**Selecting from crystals that contain mercury by band gap**

The target is a band gap of 0.58 eV, within 0.05 eV. The candidates are 9 crystals that contain mercury. Each run uses r2SCAN in VASP 6.6.1 on one candidate. Before these calculations, all structures were relaxed with PBE.

The candidates and their known mean atomic mass are listed below.

| candidate | structure | mean atomic mass (u) |
|---|---|---|
| Ca2Hg2SbAs | P4mm | 113.0 |
| Ba2MnHgO4 | P4/mmm | 74.3 |
| Zn2CdHgSe4 | P3m1 | 95.0 |
| MnHg | CsCl type | 127.8 |
| CsHgF3 | cubic perovskite | 78.1 |
| Mg2CdHgSe4 | Pmm2 | 84.7 |
| Mn2HgPb | P4/mmm | 129.4 |
| MgZnHg2Te2Se2 | Pmm2 | 113.0 |
| HgBiO2 | P6_3/mmc | 110.4 |

For crystals that contain mercury, earlier results link mean atomic mass and band gap. A higher value of one mostly comes with a lower value of the other. The choice of candidates follows this.

The first run is for HgBiO2. It gives 0.00 eV. The target is higher than this. A lower mean atomic mass is needed. Mg2CdHgSe4, with 84.7 u, yields 1.37 eV. A linear estimate gives about 99.5 u for the mean atomic mass. Among the remaining crystals, Zn2CdHgSe4 at 95.0 u is nearest. It gives 0.48 eV. The mean atomic mass of the wanted crystal is expected between 84.7 u and 95.0 u. This follows from the results so far and the rule used in the search. No untried candidate falls between these values. The search closes after three runs. The nearest result is that of Zn2CdHgSe4, at 0.48 eV.